Ru (hcp): finding the strain along [1-100] under uniaxial stress that gives the wanted Fermi velocity

We look for the strain along [1-100] under uniaxial stress at which the Fermi velocity of Ru (hcp) reaches 6.71 ×10⁵ m/s, within 0.01 ×10⁵ m/s, and answer this with r2SCAN+D3(BJ)-ATM calculations in the unnamed code. We restrict the search to 0, +1.2, +2.4 and +3.6 %, since the setup allows runs at these settings only.

We start at 0 % and get 6.75 ×10⁵ m/s. At the outermost setting the first run gives a value that is too high. The remaining candidates all lie on one side, and the next run, with +1.2 %, gives 6.71 ×10⁵ m/s. This falls within the tolerance, which completes the search in two runs.